Among 11 films that contain tin, which one has a work function of 3.9 eV, within 0.1 eV? We calculate the work function one candidate at a time with PBEsol in Quantum ESPRESSO 7.5.

To start with, this is the mean nearest-neighbour distance of each candidate from earlier calculations:

| candidate | crystal structure | film | mean nearest-neighbour distance (Å) |
|---|---|---|---|
| LiMgSn(110) | half-Heusler | 9.0 Å | 2.761 |
| SnPb2Te2Se(11-20) | P-3m1 | 6.6 Å | 3.013 |
| Mo6SiSn(0001) | – | 9 Å, Si at the surface | 2.638 |
| AuSn4(001) | Ccce | 6.5 Å | 2.695 |
| CoCu3Sn4(10-10) | P-3m1 | 3.5 Å | 2.511 |
| Cu2Ag2SnSb(001) | – | 13 Å, Sb at the surface | 2.689 |
| InCu2Ag2Sn(001) | – | 13 Å, In at the surface | 2.687 |
| Cu2AgAuSn2(100) | I4mm | 6.2 Å | 2.634 |
| Ni3Sn(0001) | P6_3/mmc | 10.5 Å | 2.514 |
| Ba2Sn(010) | Pnma | 8.3 Å | 3.378 |
| CuAuSn2(001) | Pnnm | 6.4 Å | 2.658 |

For films that contain tin, earlier results show that the mean nearest-neighbour distance and the work function mostly move in opposite directions, with a larger mean nearest-neighbour distance going along with a smaller work function, and that guides the search. The first calculation is for Mo6SiSn(0001), and the result is 4.8 eV. The value lies above the target. A crystal with a larger mean nearest-neighbour distance should help, so LiMgSn(110) (2.761 Å) is next, giving 3.8 eV. So the search stops here, since this crystal is the one we were after, found after two runs.